BaSrPt2O6 (P-6m2): setting the lattice parameter c with the pressure

Using PBEsol in VASP 6.6.1, we look for the pressure that brings the lattice parameter c of BaSrPt2O6 (P-6m2) to 5.4179 Å, with a tolerance of 0.0060 Å. The available settings are limited to 0, 2.5, 5 and 7.5 GPa.

The first run, at 0 GPa, gives 5.5295 Å. Our current value is too high, and pressure usually shortens the lattice parameters. The search therefore moves to 5 GPa, which gives 5.4536 Å. A linear estimate from the last two runs points to about 7.4 GPa. The nearest setting we can use is 7.5 GPa, and it gives 5.4191 Å. This lies within the tolerance around the target of 5.4179 Å, and the search stops after three runs.